# Finding the right mean nearest-neighbour distance among crystals of two elements

This search goes through 13 crystals of two elements looking for a mean nearest-neighbour distance of 3.078 Å (tolerance 0.040 Å). Each candidate is calculated on its own, using SCAN in GPAW 26.7.0.

For guidance, the mean atomic mass of each candidate, already known:

| candidate | mean atomic mass (u) |
|---|---|
| TiO2 (I4_1/amd) | 26.6 |
| CoSi2 (fluorite) | 38.4 |
| Al2Ir (antifluorite) | 82.1 |
| InAg3 (Cu3Au type) | 109.6 |
| Li2Se (antifluorite) | 31.0 |
| SiGe (P-3m1) | 50.4 |
| ScCd (CsCl type) | 78.7 |
| CO2 (P4_12_12) | 14.7 |
| Li2S (antifluorite) | 15.3 |
| AlPt (CsCl type) | 111.0 |
| Si7C (P-43m) | 26.1 |
| SrCd (CsCl type) | 100.0 |
| SnSb (rock salt) | 120.2 |

Earlier results for crystals of two elements show that those with a higher mean atomic mass mostly have a larger mean nearest-neighbour distance, which helps pick the next candidate. Run 1 is AlPt, and the mean nearest-neighbour distance comes out as 2.629 Å. That falls short. Trying a higher mean atomic mass with SnSb (120.2 u) gives 3.055 Å. This one fits 3.078 Å within the tolerance, so the search ends here after two runs.